Among 8 crystals of three elements, we seek one whose band gap equals 2.0 eV within 0.1 eV. The band gap is computed with G0W0@r2SCAN in VASP, for a single candidate per run. The crystal structures had been relaxed with r2SCAN+D3(BJ) before these calculations.

We already know the mean atomic mass of all candidates, as listed here.

| candidate | mean atomic mass (u) |
|---|---|
| InBi3Se6 (R3m) | 121.56 |
| AlPS4 (I222) | 31.03 |
| GeBiTe3 (P-31m) | 132.88 |
| In2TeSe (P-3m1) | 109.05 |
| H2Se6C7 (P-1) | 37.33 |
| In2TeSe (R3m) | 109.05 |
| Al2TeSe (P-3m1) | 65.13 |
| Ga2TeSe (P-3m1) | 86.50 |

The choice is guided by earlier results for crystals of three elements. In those, crystals with a higher mean atomic mass mostly show a smaller band gap.

We start with InBi3Se6 and obtain a band gap of 0.9 eV.

We are below the target and go to a lower mean atomic mass: the calculation for Ga2TeSe, with a mean atomic mass of 86.50 u, yields 1.6 eV.

From a linear estimate through the two most recent results, the target should lie at a mean atomic mass of about 66.47 u. The next candidate is Al2TeSe, with 65.13 u, and it gives 1.9 eV.

This value matches the target of 2.0 eV, so the crystal is the one sought, and we stop here.